Which of the 14 crystals that contain hafnium has a maximum zone-centre phonon frequency without LO shift of 698.8 cm⁻¹? A result within 20.0 cm⁻¹ is accepted, and the maximum zone-centre phonon frequency without LO shift is obtained for each candidate separately from PBEsol calculations in VASP.

For each candidate, the mean nearest-neighbour distance has been calculated previously. These values are collected in the table.

| candidate | structure | mean nearest-neighbour distance (Å) |
|---|---|---|
| ZrHfSe4 | I-4m2 | 2.63 |
| HfAu2Sn | Heusler | 2.93 |
| ZrHf2TiSe8 | I-42m | 2.55 |
| Hf2P2S | P-3m1 | 2.57 |
| ZrHfGe2 | P4/mmm | 2.69 |
| Hf2SnO6 | P-3m1 | 2.17 |
| Li2HfO3 | C2/c | 2.06 |
| HfGeSn2O8 | Pmmm | 2.00 |
| HfRh3 | Cu3Au type | 2.75 |
| HfSi | Cmmm | 2.72 |
| HfSnS4 | P2_1 | 2.49 |
| HfTeO4 | Cmmm | 2.10 |
| HfTaB2 | P4/mmm | 2.33 |
| HfTiPb2O6 | I4mm | 2.06 |

Earlier results for crystals that contain hafnium show a tendency for a larger mean nearest-neighbour distance to go with a lower maximum zone-centre phonon frequency without LO shift, and this tendency guides the search. The first candidate is HfRh3, and its maximum zone-centre phonon frequency without LO shift is found to be 211.6 cm⁻¹. As the result is too low, Hf2SnO6 is taken next, its mean nearest-neighbour distance of 2.17 Å being smaller. The calculation gives 594.2 cm⁻¹. If the last two results are joined by a straight line, the target corresponds to a mean nearest-neighbour distance of roughly 2.01 Å. Among those not yet calculated, HfGeSn2O8 (2.00 Å) is nearest, and the result is 820.6 cm⁻¹. From a linear estimate based on the last two results, the target should be met at a mean nearest-neighbour distance near 2.09 Å. The closest candidate left is HfTeO4, with 2.10 Å, for which 700.9 cm⁻¹ is obtained. Since the target of 698.8 cm⁻¹ is met within the tolerance, this crystal is taken as the answer.